Our goal is a crystal with a formation energy of -0.3278 eV/atom, allowing 0.0700 eV/atom either way. There are 12 crystals of space group Pm to choose from, and each calculation, done with SevenNet-0+D3(BJ) in SevenNet, covers one of them. From earlier calculations we already know the mean nearest-neighbour distance of every candidate:

```
candidate,mean nearest-neighbour distance (Å)
Na2AsPH8O10,1.2888
Sb4SeS3I4,2.7457
CaHfTiPbO6,2.0313
CdHg5Se6,2.6706
MgCdHg2Te4,2.8035
WMoSe4,2.5312
MgHg3Se4,2.6237
GaAlN2,1.9088
Bi3SbTe6,3.0651
Sb4Te3Se3,2.8904
Al5Ga3N8,1.8986
BaSrTe2O6,2.0530
```

Earlier results for crystals of space group Pm show that those with a larger mean nearest-neighbour distance mostly have a higher formation energy. We use this to guide the choice.

Starting with Bi3SbTe6, we get -0.2251 eV/atom. Too high a result points to a smaller mean nearest-neighbour distance, and Sb4Te3Se3, at 2.8904 Å, is calculated next, yielding -0.2104 eV/atom. This time the rule of thumb failed: Sb4Te3Se3 took us further from the target. The mean nearest-neighbour distance alone does not decide the outcome. Since the result exceeds the target, the next candidate has a smaller mean nearest-neighbour distance. This is MgCdHg2Te4 (2.8035 Å), which gives -0.3393 eV/atom. So this crystal is the one we were looking for.